We sought the biaxial strain in the (0001) plane at which the strain normal to the plane of C (P6_3/mmc) reaches −0.153 %, within 0.020 %, using GFN1-xTB calculations in tblite. Within this study, runs can be made at -1, -0.5, +0.5 and +1 % and at no other setting.

We started at +0.5 %, which gives −0.087 %. At this stage the result was too high. It is known that a crystal that is stretched in a plane usually gets thinner across it, so +1 % was chosen next, giving −0.196 %. Between the adjacent settings +0.5 % and +1 % the result passes through the target of −0.153 %, yet neither falls within the tolerance. +1 % gives the nearest value, −0.196 %. Interpolating linearly, the target would be met at about +0.80 %.